# Matching a target formation energy within crystals of space group P2_1/c

Task: among 14 crystals of space group P2_1/c, find one with a formation energy of −1.618 eV/atom, within 0.090 eV/atom. I compute one candidate at a time, using PBEsol in the unnamed plane-wave code.

Each candidate's volume per atom, taken from earlier calculations, is shown below.

```
candidate  volume per atom (Å³)
ZrSe2                      22.7
ZrTiO4                     11.5
PdPtTe4                    23.8
ZrO2                       11.6
TaIrO4                     10.1
ZrTiPb2O6                  12.9
HfO2                       11.4
Li2SeO4                    13.0
CaMgO4                     11.0
GeTe2O6                    14.8
TiO2                        9.5
Ca2SnO4                    15.1
ZrS2                       19.9
HfVO4                      11.0
```

Previous results for crystals of space group P2_1/c link volume per atom and formation energy. Those with a larger volume per atom mostly have a higher formation energy, and I choose on that basis. Starting with ZrTiO4: −3.261 eV/atom. Below target. The next choice is ZrS2, with a larger volume per atom of 19.9 Å³, giving −1.583 eV/atom. That matches −1.618 eV/atom, so the search ends here.